An effective electron mass of 0.593 mₑ, within 0.020 mₑ, is the target. The 13 candidates are crystals that contain scandium, and each is calculated individually with PBEsol in VASP 6.6.1. The minimum direct gap of each candidate is known from earlier calculations. The following table lists these values.

```
candidate,minimum direct gap (eV)
LaSc2BiO6 (P4/mmm),1.91
ScGaP2O8 (P-4),5.02
ScAl2InO6 (P-3m1),3.09
LuSc2AlO6 (P-6m2),3.54
BaSc2SnO6 (R32),1.30
ScGa3N4 (Pm),2.24
ScAgSe2 (P-3m1),0.96
ScAl3In4N8 (Pm),1.01
LaScAl2O6 (Fm-3m),1.78
ScAl2InN4 (I-4),2.78
ScIn6BN8 (P-42m),0.73
MgSc4ZnO8 (F-43m),3.54
Sc2GaInN4 (Pm),1.67
```

Earlier results for crystals that contain scandium point to a relation between minimum direct gap and effective electron mass. A larger minimum direct gap mostly comes with a larger effective electron mass. The search is guided by this relation. The first calculation is for BaSc2SnO6. It yields an effective electron mass of 0.385 mₑ. A result that is too low calls for a larger minimum direct gap. The candidate ScGa3N4 has 2.24 eV. It yields 0.218 mₑ. With ScGa3N4, the search moved away from the target despite the rule of thumb. The minimum direct gap is only part of the picture. Being below the target, this calls for a candidate with a larger minimum direct gap. ScGaP2O8, at 5.02 eV, gives 0.706 mₑ. Since the result lies above the target, a crystal with a smaller minimum direct gap is taken next: LuSc2AlO6, at 3.54 eV, which gives 0.590 mₑ. This crystal is therefore the one that was sought.